For 15 crystals that contain aluminium, the formation energy is computed candidate by candidate with PBEsol in VASP 6.6.1 until one reaches −3.35 eV/atom within 0.03 eV/atom.

From earlier calculations, the candidates have the following volumes per atom:

```
candidate	structure	volume per atom (Å³)
Li3Al2	R-3m	15.871
AlGaIn2N4	R3m	13.155
Nb6AlIr	Pm-3	16.768
YAlO3	P6_3/mmc	11.668
AlGaSbAs	Pmm2	25.816
AlGa3In2Sb6	P3m1	30.734
AlPd2Si2	P-3m1	15.348
Al3Ga4InSb8	P1	29.542
Al8Sb3AsP4	R3m	23.865
Al2InBAs4	Cm	21.622
AlSbP2	R3m	25.347
AlGaS3	Cc	21.263
AlIn3SbAsP2	Pm	26.895
La2AlAs3	P-6m2	25.401
AlSnBrN2	I-4m2	15.483
```

Earlier results for crystals that contain aluminium show that a larger volume per atom mostly accompanies a higher formation energy. This trend guides the choice of candidates. Initial candidate: AlGa3In2Sb6, with −0.07 eV/atom. Since the result is too high, the next candidate has a smaller volume per atom. YAlO3, with 11.668 Å³, gives −3.36 eV/atom. As this result lies within tolerance of the target value, this crystal is the one sought.